At which biaxial strain in the (001) plane does the minimum direct gap of MgO (rock salt) come to 4.19 eV, within 0.02 eV? The question was answered with PBE calculations carried out in Quantum ESPRESSO 7.5. Runs are available at 0, +1, +2 and +3 % and at no other settings, which means the setting in question can only be one of these.

At 0 %, the first value obtained is 4.47 eV.

With the first run placed at an extreme setting and its result too high, the remaining choices all lay on one side of it. The search therefore continued with +1 %, and the result there was 4.33 eV.

From a straight line through the last two runs, the target should be reached at about +2.0 %. The next run is therefore made at +2 %, the nearest setting available, and gives 4.19 eV.

Since the value is within the tolerance, the search ends at this run, having used three runs in total.